### Minimum direct gap of GaIn3TeSe3 (Cm) as a function of strain along [001] under uniaxial stress

This experiment determines, with PBE+D3(BJ) in GPAW 26.7.0, the strain along [001] under uniaxial stress at which GaIn3TeSe3 (Cm) has a minimum direct gap within 0.010 eV of 0.213 eV. The protocol allows calculations at -1, 0, +1 and +2 % and at no intermediate or further settings.

First setting: 0 %. Result: 0.311 eV. The result lies above the target. A single run cannot indicate the direction of change, so a second is made at -1 %, returning 0.373 eV. A straight line through the last two runs reaches the target at about +1.6 %. The nearest available setting is +2 %, which gives 0.175 eV. Drawing a straight line through the two latest results puts the target near +1.4 %, so the next run is at +1 %. It gives 0.244 eV. No setting meets the tolerance. The target of 0.213 eV lies between the results for the neighbouring settings +1 % and +2 %, but neither result is close enough. The nearer is +1 %, with 0.244 eV. A straight line between the two results reaches the target at about +1.4 %.